## Finding the biaxial strain in the (0001) plane that gives WMoS4 (P-6m2) a chosen minimum direct gap

Calculations with optB88-vdW in CP2K 2026.2 are used to find at which biaxial strain in the (0001) plane the minimum direct gap of WMoS4 (P-6m2) equals 1.26 eV, within 0.03 eV. All structures used here had previously been relaxed with PBE+D3(BJ). Calculations are available only at -3, -1.5, 0, +1.5 and +3 %.

At 0 %, the first calculation gives 1.56 eV. The value is too high, and a single run does not tell which direction to take, so a second run follows at −3 %, giving 1.93 eV. By a linear estimate from the last two runs, the target lies at about +2.4 %. The closest setting that can be used is +3 %, and it gives 1.24 eV. The result is within the tolerance, and with that the search is complete after three runs.